# Searching crystals of space group P6_3/mmc for a chosen formation energy

Among 12 crystals of space group P6_3/mmc, one with a formation energy of -1.80 eV/atom within 0.07 eV/atom is the goal. We compute the formation energy candidate by candidate with PBEsol in the unnamed plane-wave code. We already know the mean atomic mass of every candidate and list it below.

```json
[
  {"candidate": "TaIr3", "mean atomic mass (u)": 189.40},
  {"candidate": "LaN", "mean atomic mass (u)": 76.46},
  {"candidate": "ScIn3C3", "mean atomic mass (u)": 60.78},
  {"candidate": "CaF2", "mean atomic mass (u)": 26.02},
  {"candidate": "NiSi", "mean atomic mass (u)": 43.39},
  {"candidate": "Na2CO3", "mean atomic mass (u)": 17.66},
  {"candidate": "NaLiCO3", "mean atomic mass (u)": 14.99},
  {"candidate": "YN", "mean atomic mass (u)": 51.46},
  {"candidate": "TaRu3", "mean atomic mass (u)": 121.04},
  {"candidate": "ScAl3C3", "mean atomic mass (u)": 23.13},
  {"candidate": "Ni3Sn", "mean atomic mass (u)": 73.70},
  {"candidate": "Li2CO3", "mean atomic mass (u)": 12.31}
]
```

Among crystals of space group P6_3/mmc, a higher mean atomic mass mostly goes with a higher formation energy, as earlier results show. The search uses this to pick candidates.

The first candidate is NiSi, and its formation energy is -0.04 eV/atom.

Too high, so we pick a crystal with a lower mean atomic mass. The choice is Li2CO3, at 12.31 u, which gives -1.81 eV/atom.

The search therefore ends with this crystal, after two runs.